At which strain along [001] under uniaxial stress does the minimum optical phonon frequency of SiC (zinc blende) come to 773.5 cm⁻¹, within 0.9 cm⁻¹? Calculations with PBEsol in VASP 6.6.1 are used to answer this. Only the settings -2.4, -1.2, +1.2 and +2.4 % were available for the runs.

With the setting at -1.2 %, the first result is 789.2 cm⁻¹. This is too high, and one run does not show which way to go, so a second run is made at -2.4 %. It gives 790.6 cm⁻¹.

Moving the wrong way, the value drifted from the target, so the search turns to +1.2 %, which gives 780.0 cm⁻¹. According to a straight line through the two latest runs, the target should be met near +3.4 %. The nearest setting, +2.4 %, gives 773.1 cm⁻¹. With this value inside the tolerance, the search stops after four runs.